Adjusting the biaxial strain in the (010) plane to set the mean nearest-neighbour distance of TiVGa5 (Pmc2_1)

To find the biaxial strain in the (010) plane for which the mean nearest-neighbour distance of TiVGa5 (Pmc2_1) equals 2.680 Å within 0.001 Å, we run a series of PBE calculations in VASP. We can run calculations at -1, 0, +1 and +2 %, and at no other settings.

The first run, at 0 %, gives 2.690 Å.

It is well established that stretching a crystal usually moves its atoms apart. With the current value too high, the sensible next choice is -1 %, and it yields 2.680 Å. The result falls within the tolerance, which completes the search in two runs.